We seek the strain along [0001] under uniaxial stress at which Ga2CS (R3m) attains a maximum zone-centre phonon frequency without LO shift of 616 cm⁻¹, within 2 cm⁻¹, using PET-OMat-S calculations in UPET. Calculations are, however, available only at -2, -1, 0, +1 and +2 %, so the answer must be drawn from these settings alone.

Starting at 0 %, one obtains 599 cm⁻¹.

The result lies below the target, but one run cannot indicate the direction to move. A second run at -2 % gives 615 cm⁻¹.

The result lies within the tolerance, so no further runs are needed.